The aim is the share of Pb replaced by Ge at which the lattice parameter c of MgHgPb2As4 (I-4) comes to 6.06 Å, within 0.01 Å. The runs use PET-OMat-S in UPET. Only the settings 0, 25, 50, 75 and 100 % can be computed.

The first run, at 25 %, gives 6.21 Å. The value lies above the target. With one point the direction is unknown, so a second run follows at 0 %, giving 6.26 Å. The change went the wrong way, so the next run is at 50 %, on the opposite side, yielding 6.15 Å. A straight line through the last two runs reaches the target at about 91 %. The nearest available setting, 100 %, gives 6.04 Å. The target sits between the runs at 50 % and 100 %. The run at 75 % in between gives 6.09 Å. No setting meets the tolerance. The results for 75 % and 100 % bracket the target of 6.06 Å, but neither lies within tolerance. The closest is 100 %, at 6.04 Å. A straight line between the two results reaches 6.06 Å at about 90 %.